Our target is a mean nearest-neighbour distance of 2.1758 Å for Ta2WMoN4 (P3m1), with a tolerance of 0.0007 Å. The setting we vary is the pressure, and each run uses r2SCAN in VASP. The available settings are 0, 2, 4 and 8 GPa. Calculations at any other setting cannot be requested.

We start at 0 GPa and obtain 2.1788 Å. The next run uses 2 GPa. It was chosen because the value so far is too high and because pressure usually brings the atoms closer together. The result is 2.1754 Å. That is close enough to 2.1758 Å to fall within the tolerance, and the search stops after two runs. From interpolation between the runs, the setting for exactly 2.1758 Å is about 1.76 GPa.